### Search for the strain along [1-100] under uniaxial stress at which Ga5As2P3 (R3m) reaches a given volume per atom

The search looks for the strain along [1-100] under uniaxial stress that brings the volume per atom of Ga5As2P3 (R3m) to 21.579 Å³ within 0.030 Å³, using PBE calculations in VASP 6.6.1. Only the settings -4.5, -3, -1.5 and 0 % are available for runs.

The first run, at 0 %, gives 21.961 Å³. With the value too high, the search moves toward -3 % because stretching a crystal usually gives it more volume. That run gives 21.595 Å³. With this result inside the tolerance, the search for 21.579 Å³ is complete.